Search among 9 crystals of the Cu3Au type for a transverse speed of sound of 2.22 km/s, within 0.04 km/s. Each candidate is calculated separately with SevenNet-0, using SevenNet. Previous calculations provide the mean nearest-neighbour distance of all candidates. They are collected in the following table.

| candidate | mean nearest-neighbour distance (Å) |
|---|---|
| YPt3 | 2.9200 |
| ThPt3 | 2.9990 |
| NiAg3 | 2.8403 |
| ScPd3 | 2.8387 |
| Al3Ni | 2.7162 |
| Ni3Sn | 2.6358 |
| NiAu3 | 2.8493 |
| NiCu3 | 2.5389 |
| FeCo3 | 2.5112 |

Earlier results for crystals of the Cu3Au type show that those with a larger mean nearest-neighbour distance mostly have a lower transverse speed of sound. This guides the choice of the next candidate.

The first candidate is NiAg3. Its transverse speed of sound comes out at 1.52 km/s. The value is below the target. The next candidate, Ni3Sn, has a smaller mean nearest-neighbour distance of 2.6358 Å and yields 2.37 km/s. The linear estimate from the last two results is a mean nearest-neighbour distance of about 2.6719 Å. The closest remaining candidate is Al3Ni, at 2.7162 Å, which gives 2.24 km/s. This crystal meets the target 2.22 km/s within the tolerance, so it is the one sought. The search ends after three runs.